Screening crystals that contain tin for a target effective hole mass

Among 13 crystals that contain tin, one with an effective hole mass of 0.22 mₑ (tolerance 0.03 mₑ) is sought. Candidates are calculated one after the other with HSE06 in the unnamed code. The crystal structures used here had been relaxed beforehand with r2SCAN. The following table lists the band gap of each candidate, taken from earlier calculations.

| candidate | structure | band gap (eV) |
|---|---|---|
| Lu2SnTe | I-42d | 0.8 |
| MgAg2SnSe4 | I-42m | 1.0 |
| MgSnPb2Te4 | P2/m | 0.4 |
| IrSnSe | P2_1/c | 0.9 |
| GaAuSnS4 | I-4 | 1.9 |
| BeSn2Pb3Te6 | C2/m | 0.5 |
| MgAg2SnS4 | I-42m | 1.6 |
| LiGaSnS4 | I-4 | 3.4 |
| MgSn2Pb3Te6 | C2/m | 0.9 |
| Hf3SnS8 | P2 | 0.9 |
| Sc2SnTe | I-42d | 0.8 |
| BeAg2SnSe4 | I-4 | 1.4 |
| NaGaSnS4 | I-4 | 3.5 |

Earlier results for crystals that contain tin show that those with a larger band gap mostly have a larger effective hole mass. This guides the choice of the next candidate. Starting with Sc2SnTe, we obtain an effective hole mass of 0.82 mₑ. That is above the target, so we choose MgSnPb2Te4, whose band gap of 0.4 eV is smaller. It gives 0.07 mₑ. Following a straight line through the last two results, the target should lie near a band gap of 0.5 eV. The closest remaining candidate, BeSn2Pb3Te6 at 0.5 eV, gives 0.22 mₑ. This is the crystal that was looked for, so the search ends here.